Worked exercise: using PET-OMat-S in UPET, determine the strain along [100] under uniaxial stress for which the volume per atom of NbWMo2 (Cmm2) equals 16.43 Å³ to within 0.02 Å³. Runs are available at -3, -1.5, 0, +1.5 and +3 % only, so the answer must be sought among these settings.

A first calculation at −3 % yields 16.23 Å³. Our value is too low at this stage. Since stretching a crystal usually gives it more volume, the next setting to try is 0 %, and it gives 16.44 Å³. The run at 0 %, giving 16.44 Å³, satisfies the condition, and the search ends after two runs.